In this example we search for a value of the biaxial strain in the (0001) plane. At that value, the density of Zr2Hf2CN3 (P3m1) should be 9.758 g/cm³, give or take 0.040 g/cm³. We use r2SCAN in VASP for every run. Keep in mind that only a few settings are available. They are -1.5, 0, +1.5 and +3 %.

Our starting point is -1.5 %. There the calculation gives 10.481 g/cm³.

The current value is too high. Here the physics helps, since stretching a crystal usually lowers its density. The next setting is therefore 0 %. It gives 10.227 g/cm³.

The last two runs define a straight line. That line hits the target near +2.8 %. We run at +3 %, the nearest setting, and obtain 9.739 g/cm³.

This result is within the tolerance. No more runs are needed.